The aim is to identify the biaxial strain in the (001) plane for which the strain normal to the plane of WMo (Cmme) equals −1.3 % to within 0.3 %. This is addressed by calculations with SevenNet 0.13.0 at the SevenNet-0 level. Runs can be carried out at -1.5, -0.75, +0.75 and +1.5 % and at no other settings.

The first calculation, at +1.5 %, gives −2.7 %.

It is known that a crystal that is stretched in a plane usually gets thinner across it. With the value so far too low, +0.75 % was therefore calculated next, giving −1.3 %. The target value, −1.3 %, is thus reached within the tolerance, and the search was stopped.